**Finding the pressure that sets the lattice parameter a of TaNbO5 (C2/m)**

The question is at which pressure the lattice parameter a of TaNbO5 (C2/m) reaches 7.654 Å, within 0.003 Å. Calculations with PBEsol in the unnamed plane-wave code answer it. Runs are available only at 0, 1.5, 3 and 6 GPa.

Run one is at 0 GPa and gives 7.672 Å. So far the result is too high. Because pressure usually shortens the lattice parameters, the search moved to 1.5 GPa. That run gave 7.653 Å. The search finished after two runs. The last result is within the tolerance. Interpolation between the runs puts an exact 7.654 Å at about 1.42 GPa.